Task: among 9 crystals of two elements, find one with an effective electron mass of 0.808 mₑ, within 0.040 mₑ. Each candidate is calculated in turn with r2SCAN in VASP 6.6.1.

We already have the band gap of each candidate from earlier calculations. They are listed below.

```
candidate            band gap (eV)
TiS2 (I-42d)                   1.7
CaBr2 (Pnnm)                   5.2
Ta2O5 (Pmmn)                   2.7
CsAu (CsCl type)               1.3
CaCl2 (Pnnm)                   6.1
Be2C (antifluorite)            1.5
Sc2O3 (Pbcn)                   4.1
BaO (NiAs type)                2.9
Si3N4 (P6_3/m)                 5.0
```

We choose by band gap. For crystals of two elements, a larger band gap has mostly gone with a larger effective electron mass.

The calculation for Ta2O5 comes first. It gives an effective electron mass of 0.465 mₑ. Too low. Next is Si3N4, whose band gap is larger (5.0 eV). The result is 0.495 mₑ. This is too low, so we need a larger band gap. CaCl2 has 6.1 eV. Its result is 0.910 mₑ. The result is above the target. We pick a crystal with a smaller band gap. This is CaBr2, at 5.2 eV. It gives 0.802 mₑ. So this is the crystal we wanted. It meets 0.808 mₑ.